Aim: find the pressure at which Si (P6_3/mmc) has a volume per atom of 19.93 Å³ (tolerance 0.08 Å³). Method: PBE, run in VASP. We are restricted to 0, 2, 4 and 8 GPa. Any other setting cannot be run.

Run 1, at 0 GPa, gives 20.42 Å³. As the value is too high and pressure lowers the volume per atom, the search moves to 4 GPa. This gives 19.60 Å³.

Drawing a straight line through the last two points puts the target near 2.4 GPa. The closest setting on offer is 2 GPa. Result: 19.99 Å³. This is close enough to 19.93 Å³, so the search ends here, after three runs.